Here the search runs over 11 crystals that contain platinum: the aim is a bulk modulus of 177.6 GPa, within 8.0 GPa, and each candidate is calculated on its own with rev-vdW-DF2 in VASP 6.6.1.

Here are the candidates alongside their volume per atom, as found in earlier calculations.

```
candidate     structure  volume per atom (Å³)
TiPtSe2S2            Cm                20.181
NiPt3        Cu3Au type                14.334
ZrPt2S6           P-31m                20.949
PtTeO              P3m1                16.518
ScPtSb     half-Heusler                21.417
PtS2             P6_3mc                19.181
PtSnSe2S2            Cm                22.477
PtSe2         CdI2 type                20.585
ZrPtSe2S2            Pm                21.794
PdPtSe2S2          P2_1                20.980
MnPt3        Cu3Au type                14.866
```

Looking at earlier results for crystals that contain platinum, a larger volume per atom generally comes with a lower bulk modulus. This trend, limited to crystals that contain platinum, shapes the search.

The first candidate is TiPtSe2S2, with a bulk modulus of 40.3 GPa. Since the value is below the target, a crystal with a smaller volume per atom comes next. MnPt3, whose volume per atom is 14.866 Å³, yields 232.9 GPa. A linear estimate from the two latest results places the target at about 16.392 Å³ in volume per atom. PtTeO, at 16.518 Å³, is the closest remaining candidate, giving 109.6 GPa. That brings the search to a close, empty-handed. Both the rule used to pick candidates and the results in hand indicate that the crystal sought would have a volume per atom in the range from 14.866 Å³ to 16.518 Å³. There is, though, no candidate yet to be tried within that range. Across all three runs, the nearest figure was 232.9 GPa, for MnPt3.